Task: among 10 crystals of space group C2/m that contain oxygen, find one with a band gap of 2.380 eV, within 0.100 eV. Each candidate is calculated separately with LDA in GPAW. Structures were not relaxed with the method used here but earlier, with PBEsol. The mean atomic mass of each candidate is already known and is listed below:

| candidate | mean atomic mass (u) |
|---|---|
| LiO | 11.5 |
| YScO3 | 36.4 |
| MgGeO3 | 29.0 |
| Hf5As5O2 | 108.3 |
| Si2GePbO8 | 38.7 |
| Ti2TaNbO8 | 41.5 |
| CaV2O6 | 26.4 |
| Hf5C5O2 | 82.0 |
| Hf5P5O2 | 89.9 |
| Hf5N5O2 | 82.9 |

To pick the next candidate, we use a trend seen in earlier results for crystals of space group C2/m that contain oxygen: a higher mean atomic mass mostly comes with a smaller band gap.

Starting with Si2GePbO8, the result is 1.297 eV. That is too low, so the next candidate should have a lower mean atomic mass: LiO, with 11.5 u. It gives 2.562 eV. The last two results, joined by a straight line, point to a mean atomic mass of about 15.4 u. Of those left, CaV2O6 with 26.4 u is nearest. It yields 2.408 eV. This crystal matches the target of 2.380 eV within the tolerance, so it is the one we were looking for.